Goal: find the strain along [001] under uniaxial stress at which CrPtO2 (C2/m) has a mean nearest-neighbour distance of 1.973 Å within 0.001 Å, using PBEsol calculations in VASP. At settings other than 0, +1.2, +2.4 and +3.6 %, no runs can be done.

With +3.6 % as the starting point, the value is 1.982 Å.
The value so far is too high. Since stretching a crystal usually moves its atoms apart, the next run moves to +1.2 %, which gives 1.973 Å.
This falls within the tolerance, so the search for 1.973 Å ends with two runs.